Here the target is a minimum direct gap of 7.592 eV for SiO2 (C2), within 0.004 eV, and the quantity we vary is the biaxial strain in the (001) plane. Calculations are done with HSE06@PBE in GPAW. The crystal structures had been relaxed with PBEsol before these calculations. Keep in mind that calculations are available only at -4.5, -3, -1.5 and 0 %, so the answer has to be one of these settings.

At -4.5 %, the first calculation yields 7.625 eV.
Result of the first run, at an extreme setting: too high. Settings on one side are therefore excluded, and -3 % is run next. It gives 7.591 eV.
The target is met within the tolerance, and the search is complete.